### Tuning the volume per atom of ZrSi2O6 (C222) by biaxial strain in the (010) plane

For ZrSi2O6 (C222), the biaxial strain in the (010) plane is sought that gives a volume per atom of 17.99 Å³ to within 0.03 Å³. Each setting is evaluated with PBE in SIESTA 5.4.2. Calculations are available only at 0, +1.5, +3 and +4.5 %, so the question can be answered only for these settings.

At 0 %, the initial calculation yields 17.48 Å³.

It is known that stretching a crystal usually gives it more volume. With the current value too low, the search therefore continues at +1.5 %, where the result is 17.67 Å³.

A straight line through the last two runs reaches the target at about +4.0 %. The nearest available setting is +4.5 %, which gives 18.01 Å³.

This lies within the tolerance, and the search ends.